At which thickness of a film with (0001) faces does the density of states near the Fermi level of VSi2 (P6_422) come to 1.07 states/eV per atom, within 0.01 states/eV per atom? We answer this with calculations using PBEsol in GPAW. The setup permits runs at 6.3, 8.4, 10.5 and 12.6 Å. No intermediate or further settings enter the calculation.

We begin with a run at 12.6 Å. It gives 0.84 states/eV per atom. The value from the first run is too low. That run used an extreme setting, so the search moves to the one side left open and tries 8.4 Å. The result is 0.97 states/eV per atom. We keep the direction and extend it to 6.3 Å. The result is 1.07 states/eV per atom. The result meets the target of 1.07 states/eV per atom within the tolerance, so the search stops here.